Calculations with HSE06@PBE in GPAW are carried out at several settings of pressure in order to determine where the minimum direct gap of ZnTe (zinc blende) reaches 2.02 eV, within 0.02 eV. Prior to these calculations, all structures were relaxed with PBE. The set of admissible settings is restricted to 0, 1, 2 and 4 GPa.

At 0 GPa, the starting point, the calculation returns 1.90 eV. At the extreme setting used first, the computed value is too low. The remaining settings lie on a single side, and 2 GPa is taken next. It gives 2.13 eV. A straight line through the last two runs reaches the target at about 1.0 GPa. The nearest available setting is 1 GPa, which gives 2.02 eV. The result matches the target within the tolerance, and the workflow stops after three runs.